Aim: find the pressure at which NaLiNbO2 (P3m1) has a mean nearest-neighbour distance of 2.0725 Å, within 0.0020 Å, using PBE in VASP. The only available settings are 0, 2.5, 5, 7.5 and 10 GPa.

The search starts at 0 GPa, which gives 2.1211 Å.

The current result is too high. This points to 5 GPa, because pressure usually brings the atoms closer together, and the run at 5 GPa gives 2.0955 Å.

From the last two runs, a straight line points to about 9.5 GPa. Running at the nearest setting, 10 GPa, gives 2.0718 Å.

That is close enough to the target of 2.0725 Å, and the search stops after three runs.